Hf2CN4 (P-3m1): setting the minimum direct gap through the choice of biaxial strain in the (0001) plane

To find the biaxial strain in the (0001) plane at which Hf2CN4 (P-3m1) has a minimum direct gap of 2.379 eV (within 0.010 eV), I ran a series of LDA calculations in PySCF. Before these calculations, the structures were relaxed with a different method, HSE06. Runs are possible at 0, +1, +2 and +3 % and at no other settings.

At 0 %, the calculation gives 2.634 eV. Since the starting point was an extreme setting and the result was too high, the search can only move in one direction. The next candidate is +1 %, and it yields 2.537 eV. Linearly, the target would be reached at about +2.6 %. The nearest setting available is +3 %, and it yields 2.384 eV. This lies within the tolerance, so the search ends here.